Here we search for the biaxial strain in the (001) plane at which the minimum direct gap of SiGe2SnO8 (P-1) equals 2.60 eV to within 0.01 eV, using r2SCAN in GPAW 26.7.0. We can only run the calculation at -0.5, 0, +0.5 and +1 %.

Our first run is at 0 % and gives 2.67 eV. This is above the target, and one point is not enough to show which way to move. A second run at +0.5 % gives 2.60 eV. With that, the result is within the tolerance and the search is done.